This section looks for the strain along [001] under uniaxial stress at which RuAsP (Pmn2_1) has a mean nearest-neighbour distance of 2.337 Å. A deviation of 0.001 Å is allowed. The calculations use PBE in GPAW. The set of possible settings is -2.25, -1.5, -0.75 and 0 %, and no others can be run.

A first run is made at 0 %. It gives 2.362 Å. So far the result is too high. Since stretching a crystal usually moves its atoms apart, the next setting should be −0.75 %. The run with −0.75 % gives 2.354 Å. A linear estimate from the last two runs puts the target near −2.34 %. The closest setting I can use is −2.25 %. The result there is 2.337 Å. This result is within the tolerance of the target. The search ends here.

The following table gives each run in the order of calculation.

| strain (%) | mean nearest-neighbour distance (Å) |
|---|---|
| 0 | 2.362 |
| −0.75 | 2.354 |
| −2.25 | 2.337 |